Calculations with GPAW, using revPBE, are performed candidate by candidate in order to find which of 10 crystals of space group P6_3/mmc has a density of 9.38 g/cm³, within 0.20 g/cm³.

The candidates, together with their mean atomic mass, already known, are set out below.

\begin{tabular}{lr}
\hline
candidate & mean atomic mass (u) \\
\hline
Sn & 118.7 \\
Li2Ga & 27.9 \\
BeAgAs & 63.9 \\
NaNbS2 & 45.0 \\
GaMo2 & 87.2 \\
TaGe & 126.8 \\
BeCuAs & 49.2 \\
Ge & 72.6 \\
LiBeAs & 30.3 \\
ZrAs & 83.1 \\
\hline
\end{tabular}

For crystals of space group P6_3/mmc, previous results indicate that the density tends to be higher when the mean atomic mass is higher. This tendency informs which candidate is tried.

Starting with Ge, one obtains a density of 4.94 g/cm³.

To raise the result, a candidate with a higher mean atomic mass is needed, and TaGe (126.8 u) is calculated next, giving 9.32 g/cm³.

As the value lies within the tolerance of the target, this crystal is the one sought, found after two runs.